At which biaxial strain in the (001) plane does the density of Al2AsPO8 (I-4) come to 2.514 g/cm³, within 0.006 g/cm³? We answer this with PBEsol calculations in VASP. Calculations are available only at -1.2, 0, +1.2 and +2.4 %.

Starting at 0 %, we obtain 2.472 g/cm³.

The value so far is too low. Since stretching a crystal usually lowers its density, the next run used -1.2 %, which gave 2.515 g/cm³.

The value of 2.515 g/cm³ at -1.2 % meets the target. In total, two runs were needed.

By interpolating between the runs, we estimate that exactly 2.514 g/cm³ corresponds to about -1.17 %.